We screen 15 crystals that contain phosphorus for a mean nearest-neighbour distance of 1.9729 Å, allowing 0.0300 Å, with sequential PBE calculations in Quantum ESPRESSO.

The candidates and their known mean atomic mass are as follows.

```
candidate          mean atomic mass (u)
V2MnCoP2 (R3m)                     46.3
Sc2Pb2P2C (P-6m2)                  82.6
AlGa2P3 (Imm2)                     43.2
AlGa3P4 (Cm)                       45.0
SnP (rock salt)                    74.8
RbWP2F (P4/mmm)                    70.1
InP (wurtzite)                     72.9
In2SbP (R-3m)                      95.6
Al2InP3 (Cmc2_1)                   43.6
Ga2In2SbP3 (Amm2)                  73.0
Al4SbPN2 (Pm)                      36.1
InB4PN4 (R3m)                      24.5
Al2AsP (Pmc2_1)                    40.0
Ga3SbP2 (P3m1)                     65.5
Al2BP2N (P3m1)                     23.5
```

In earlier results for crystals that contain phosphorus, crystals with a higher mean atomic mass mostly show a larger mean nearest-neighbour distance. The search relies on this trend.

We start with Al2InP3 and obtain a mean nearest-neighbour distance of 2.4110 Å.

This is too high, so we turn to a crystal with a lower mean atomic mass: Al2BP2N, with a mean atomic mass of 23.5 u, gives 1.9583 Å.

The value matches the target of 1.9729 Å within the tolerance, so this crystal ends the search after two runs.